A search of crystals of space group Cm for a given mean nearest-neighbour distance

The task is to find, among 13 crystals of space group Cm, one with a mean nearest-neighbour distance of 2.82 Å, within 0.04 Å. Candidates are calculated one by one with LDA in CP2K 2026.2. The mean atomic mass is known for every candidate. It is given below:

| candidate | mean atomic mass (u) |
|---|---|
| AlGa3In2N6 | 45.8 |
| AlGa2In2AsP4 | 59.5 |
| In4I2BrCl | 103.6 |
| Mo2TeSe3 | 92.7 |
| GaAlAs2 | 61.6 |
| SiC | 20.0 |
| AlGaIn2Se6 | 80.0 |
| AlCuI3Br | 91.9 |
| GaIn5As3N3 | 75.9 |
| BiSb3Te3SeS2 | 110.0 |
| In3Ag3Te5Se | 115.4 |
| InSb3Te5Se | 119.7 |
| GaInAs2 | 83.6 |

Earlier results for crystals of space group Cm show that a higher mean atomic mass mostly goes with a larger mean nearest-neighbour distance. This guides the choice among these candidates. GaAlAs2 is calculated first and gives 2.43 Å. The value falls short. A higher mean atomic mass should help, so AlCuI3Br (91.9 u) is next. It gives 2.64 Å. Drawing a straight line through the last two points gives a mean atomic mass near 117.9 u. InSb3Te5Se, at 119.7 u, is the nearest remaining choice. It yields 2.82 Å. This crystal is the one we were looking for. The search ends after three runs.